## A search through crystals that contain oxygen for a wanted value of density

We look for a crystal with a density of 6.3 g/cm³, give or take 0.1 g/cm³, among 13 crystals that contain oxygen. The calculations use vdW-DF2 in VASP and are done for one candidate at a time. To guide the search, we use the mean atomic mass of each candidate, which is already available:

```
candidate	structure	mean atomic mass (u)
MgO	rock salt	20
NaNbO3	R-3	33
Zr3O	R-3c	72
NaTi2O4	spinel	26
Mg4SeO3	Pm-3m	28
NaTi2O4	Imm2	26
Sr2LaNbO6	Fm-3m	50
Cs2Rb2Br2O	I4/mmm	88
Al2O3	Cmc2_1	20
LiAlO2	R3m	16
Rb2Li2Br2O	I4/mmm	52
TiVO3	R3c	29
CSO	R3m	20
```

Earlier calculations on crystals that contain oxygen show that the density mostly increases with the mean atomic mass. This rule, which we apply only to crystals that contain oxygen, guides the choice.

1. Our first choice is NaNbO3, which gives 4.0 g/cm³.
2. Too low. We therefore choose Zr3O, whose mean atomic mass is higher (72 u), and find 6.3 g/cm³.

The result fits the target of 6.3 g/cm³, so this is the crystal we wanted. In all, the search took two runs.